Hf2N (rutile): setting the mean nearest-neighbour distance through the choice of biaxial strain in the (110) plane

To find the biaxial strain in the (110) plane at which Hf2N (rutile) has a mean nearest-neighbour distance of 2.2220 Å (within 0.0020 Å), I ran a series of PET-OMat-S calculations in UPET. Please keep in mind that only -2.4, -1.2, 0, +1.2 and +2.4 % can be computed. Intermediate settings are not accessible.

At 0 %, the calculation gives 2.2375 Å.

At this point the result is too high. It is known that stretching a crystal usually moves its atoms apart, so the search moves to -1.2 %. This gives 2.2209 Å.

That is close enough to the target of 2.2220 Å, and the search concludes after two runs.

By interpolating the calculated results, the setting for exactly 2.2220 Å comes out at approximately -1.12 %.